At what biaxial strain in the (0001) plane does the mean nearest-neighbour distance of SiGe (wurtzite) reach 2.3577 Å, within 0.0020 Å? Calculations with r2SCAN in VASP answer this. Each run must use one of the listed settings. These are -2.4, -1.6, -0.8 and 0 %.

The first run, at 0 %, gives 2.3957 Å. Here the result is too high. It is known that stretching a crystal usually moves its atoms apart. Following this, we try −0.8 %. It yields 2.3823 Å. Next comes a linear estimate. The last two runs point to about −2.27 %. At −2.4 %, the closest setting, the result is 2.3564 Å. The result matches 2.3577 Å within the tolerance. We stop here.